For Cs2BaZrS4 (P-3m1), we look for the pressure at which the density equals 4.20 g/cm³ to within 0.01 g/cm³. Each run uses PBE in GPAW. Runs are possible only at 0, 0.5, 1 and 2 GPa, so the answer is limited to these settings.

A first run at 2 GPa yields 4.40 g/cm³. The current result is too high, and pressure raises the density. The search accordingly continues with 1 GPa and obtains 4.27 g/cm³.

The straight line through the last two results meets the target at roughly 0.46 GPa. Running at the nearest setting, 0.5 GPa, gives 4.20 g/cm³. With this, the target is met and the search is complete.

Below, the runs described above are listed in the sequence in which they were made.

```
pressure (GPa)  density (g/cm³)
2                          4.40
1                          4.27
0.5                        4.20
```